Finding the pressure at which TaVO5 (I4mm) reached the band gap we wanted

What we set out to find was the pressure that brought the band gap of TaVO5 (I4mm) to 1.732 eV within 0.020 eV, using GLLB-SC calculations in GPAW. The geometries came from an earlier relaxation with PBEsol. Only the settings 0, 4, 8 and 16 GPa are admissible for the calculations.

The first run, at 4 GPa, gave 1.417 eV.

The value was below the target, but a single point did not show the direction, so we tried 0 GPa next and got 1.336 eV.

The linear estimate from the last two runs put the target at about 19.6 GPa, so we went to 16 GPa, the nearest available setting. That gave 1.726 eV.

That landed within the tolerance, which ended the search.